We search 11 crystals of two elements for a band gap of 2.450 eV, with a tolerance of 0.200 eV, calculating one candidate at a time with G0W0@LDA in ABINIT 10.8.3. Each crystal structure was first relaxed with LDA, and the calculations were then performed on the relaxed structures.

For every candidate, the mean atomic mass is already known and is given in the following table.

```
candidate    structure  mean atomic mass (u)
TiO2             Fd-3m                  26.6
InP        zinc blende                  72.9
GeO2             Fd-3m                  34.9
ZrO2          P4_2/nmc                  41.1
ZnO           wurtzite                  40.7
AgCl         rock salt                  71.7
TiO2          P4_2/nmc                  26.6
HfS2          P4_2/nmc                  80.9
GaN           wurtzite                  41.9
Cu2O             Pn-3m                  47.7
SnO2             Fd-3m                  50.2
```

Among crystals of two elements, a higher mean atomic mass has mostly gone with a smaller band gap in earlier results. This helps us decide which candidate to try.

For GeO2, the first candidate, the calculated band gap is 6.268 eV. To bring the value down, we pick a crystal with a higher mean atomic mass: InP, at 72.9 u. This gives 1.386 eV. Too low. A lower mean atomic mass should help, so AgCl is next, with a mean atomic mass of 71.7 u. It gives 2.382 eV. That matches the target of 2.450 eV within the tolerance, and the search is complete after three runs.